### Screening of sheets that contain molybdenum for a given minimum direct gap

Among 13 sheets that contain molybdenum, a crystal with a minimum direct gap of 0.8 eV, within 0.1 eV, is sought. Candidates are calculated one after another with r2SCAN+rVV10, using the unnamed plane-wave code. Values of the mean nearest-neighbour distance from earlier calculations are available for all candidates and are collected below.

\begin{tabular}{lrr}
\hline
candidate & form & mean nearest-neighbour distance (Å) \\
\hline
MoO3 & 2 layers & 1.755 \\
MoSe2 & 4 layers & 2.527 \\
MoTe4Br & single layer & 2.758 \\
V2MoO8 & single layer & 1.708 \\
Mo2Te3S & 2 layers & 2.562 \\
CrW2MoO12 & single layer & 1.727 \\
MoTeS & single layer & 2.521 \\
WMoO6 & single layer & 1.767 \\
WMoSe4 & 2 layers & 2.526 \\
MoTe2 & 4 layers & 2.720 \\
MoS2 & 2 layers & 2.403 \\
MoSeS & 2 layers & 2.441 \\
WMoTe4 & single layer & 2.720 \\
\hline
\end{tabular}

Earlier results show a trend for sheets that contain molybdenum: those with a larger mean nearest-neighbour distance mostly have a smaller minimum direct gap. Candidates are chosen with this in mind. The first crystal taken up is V2MoO8, and its minimum direct gap is found to be 2.1 eV. Because the result lies above the target, the choice falls on a crystal with a larger mean nearest-neighbour distance, namely Mo2Te3S (2.562 Å). The calculated value is 0.8 eV. This lies within the tolerance, and the crystal is accordingly the one being looked for.